Among 12 crystals of space group P4/mmm, the one with a maximum zone-centre phonon frequency without LO shift of 447 cm⁻¹, within 10 cm⁻¹, was sought. The maximum zone-centre phonon frequency without LO shift was calculated for one candidate at a time with PET-OMat-S in UPET 0.3.1. For each candidate, the volume per atom is known from previous calculations and is shown in the table below.

<table>
<tr><th>candidate</th><th>volume per atom (Å³)</th></tr>
<tr><td>Zn2Ge2Te3Se</td><td>24.614</td></tr>
<tr><td>CeHfN2</td><td>13.791</td></tr>
<tr><td>Mg6AgAu</td><td>19.825</td></tr>
<tr><td>Sr2ZrTaO6</td><td>13.991</td></tr>
<tr><td>Zr2HfTiN4</td><td>11.482</td></tr>
<tr><td>Ta5Mo3</td><td>17.181</td></tr>
<tr><td>KLaSn2S6</td><td>25.488</td></tr>
<tr><td>Ti2AlCo</td><td>14.739</td></tr>
<tr><td>LuPtSn2</td><td>21.572</td></tr>
<tr><td>Pb4Se3S</td><td>29.308</td></tr>
<tr><td>TiAl4Ag2Mo</td><td>15.972</td></tr>
<tr><td>ZrTiN2</td><td>11.024</td></tr>
</table>

For crystals of space group P4/mmm, earlier results indicate that the maximum zone-centre phonon frequency without LO shift is mostly lower where the volume per atom is larger. This was taken into account when the candidates were chosen.

First, Ta5Mo3 was calculated, yielding a maximum zone-centre phonon frequency without LO shift of 220 cm⁻¹.

Too low a result led to the choice of a crystal with a smaller volume per atom, namely ZrTiN2 (11.024 Å³), which yielded 537 cm⁻¹.

Drawing a straight line through the last two results gives a volume per atom of about 12.772 Å³. Calculation of CeHfN2, the nearest remaining candidate at 13.791 Å³, yielded 449 cm⁻¹.

With 449 cm⁻¹, CeHfN2 lies within the tolerance of the target. The search required three runs.